The transverse speed of sound of crystals that contain cadmium and the search for a target value

Which of 11 crystals that contain cadmium has a transverse speed of sound of 2.22 km/s, within 0.03 km/s? The transverse speed of sound is calculated with PBEsol in VASP, one candidate at a time. Known for all candidates is the mean atomic mass, listed here:

| candidate | mean atomic mass (u) |
|---|---|
| ZnCd3Te4 (P-4m2) | 114.13 |
| Cd6TeS5 (P31m) | 80.20 |
| Cd3SnTe4 (P4/mmm) | 120.79 |
| CdFeO2 (P4/mmm) | 50.06 |
| CdAl2O4 (Imma) | 32.91 |
| Mg2ZnCdSeS3 (Amm2) | 50.19 |
| Al2CdTe4 (I-4) | 96.68 |
| ZnCd4Se2S3 (Imm2) | 76.91 |
| MgZnCd2Te4 (P-4m2) | 103.11 |
| Cd3PbSe4 (Pm-3m) | 107.54 |
| MgZn2CdS4 (R3m) | 49.46 |

Among crystals that contain cadmium, a higher mean atomic mass mostly goes with a lower transverse speed of sound, according to earlier results. The choice of candidate follows this.

The search starts with Cd6TeS5, which gives 1.80 km/s.

Since the value is too low, Mg2ZnCdSeS3 follows, with its lower mean atomic mass of 50.19 u. The result is 2.33 km/s.

Too high, so the search moves to a higher mean atomic mass. ZnCd4Se2S3, at 76.91 u, gives 1.91 km/s.

After three runs, the search ends without a match. The results and the search rule point to a mean atomic mass between 50.19 u and 76.91 u, and none of the remaining untried candidates lies in that range. The closest was Mg2ZnCdSeS3, with 2.33 km/s.